The task is to find the biaxial strain in the (0001) plane at which the in-plane stress of SiC (R3m) reaches -3.1 GPa, within 0.6 GPa. This is determined by calculations with PET-OMat-S in UPET. Permitted settings for the runs: -1, -0.5, +0.5 and +1 %.

Run 1 at +0.5 % gives 2.8 GPa. More stretching needs more tensile stress, and the value so far is too high. The next run accordingly uses -1 % and yields -6.1 GPa. A straight line through the last two runs reaches the target at about -0.49 %. The nearest available setting is -0.5 %, which gives -3.0 GPa. The result is within the tolerance, so no further runs are needed. Total: three runs.